For Si5GeN8 (R-3m), we look for the pressure that gives a minimum direct gap of 3.76 eV within 0.01 eV. The minimum direct gap is calculated with HSE06@PBE, using GPAW. The structures used here are not relaxed with the same method. They were relaxed earlier with PBEsol. Runs can be done at 0, 3, 6, 9 and 12 GPa, and at no other setting.

At 0 GPa, the first run gives 3.71 eV.

The result of the first run, made at the edge of the range of settings, was below the target. This leaves settings on one side only. Of these, 6 GPa is run next, with the result 3.81 eV.

The linear estimate from the last two runs is about 3.0 GPa. At 3 GPa, the nearest available setting, the result is 3.76 eV.

The result meets the target of 3.76 eV within the tolerance. The search stops here.